Calculations with PBE in VASP 6.6.1 are made for one candidate at a time, to find which of 9 crystals with the Heusler structure has a maximum zone-centre phonon frequency without LO shift of 352.0 cm⁻¹ within 9.0 cm⁻¹.

For each candidate, the volume per atom from earlier calculations is shown in the table.

```
candidate,volume per atom (Å³)
AlNi2Mo,12.89
LiCrRu2,12.36
CuHg2Sn,22.35
Ga2AuPd,16.25
LiAg2Sb,19.39
TaZn2Ru,14.68
MgInSn2,26.21
TiAl2Co,13.92
Sc2ZnPt,18.29
```

Among crystals with the Heusler structure, a lower maximum zone-centre phonon frequency without LO shift is mostly seen where the volume per atom is larger, according to earlier results. This guides the selection. Ga2AuPd is calculated first and yields 136.0 cm⁻¹. The result falls short of the target, and a candidate with a smaller volume per atom is therefore chosen, namely LiCrRu2 (12.36 Å³). It yields 500.7 cm⁻¹. Linear estimation from the last two results gives a volume per atom of about 13.95 Å³. The nearest remaining candidate, TiAl2Co (13.92 Å³), is calculated and gives 348.8 cm⁻¹. This crystal matches the target of 352.0 cm⁻¹, and the search is stopped.